# Search over strain along [100] under uniaxial stress for a prescribed volume per atom in Cd3TeS2 (Cmc2_1)

The aim is to find the strain along [100] under uniaxial stress at which the volume per atom of Cd3TeS2 (Cmc2_1) equals 27.758 Å³ to within 0.010 Å³. Calculations were performed with PBEsol in VASP 6.6.1. The computed settings are restricted to 0, +1.2, +2.4 and +3.6 %.

Starting at +3.6 %, the calculation gives 27.825 Å³. The value obtained so far is too high, and stretching a crystal usually gives it more volume. The search therefore moved to +2.4 %, where the result is 27.761 Å³. This is within the tolerance, and the search ends after two runs.